Finding the isotropic strain that gives MgO (rock salt) a chosen width of the top valence band

For MgO (rock salt), the question is which isotropic strain brings the width of the top valence band to 1.82 eV within 0.01 eV. Calculations with PBEsol in the unnamed code were used to find out. The calculations were limited to the settings -3, -2.5, -1.5, -1, -0.5, 0, +0.5, +1, +1.5, +2, +2.5 and +3 %. Any answer therefore refers to one of these values rather than to a point in between.

The first run, at 0 %, gives 1.79 eV. Since this is too low and a single run gives no direction, a second run followed at +2 %, giving 1.68 eV. A straight line through the last two runs reaches the target at about -0.55 %. The nearest available setting is -0.5 %, which gives 1.82 eV. As this falls within the tolerance, no further runs were needed.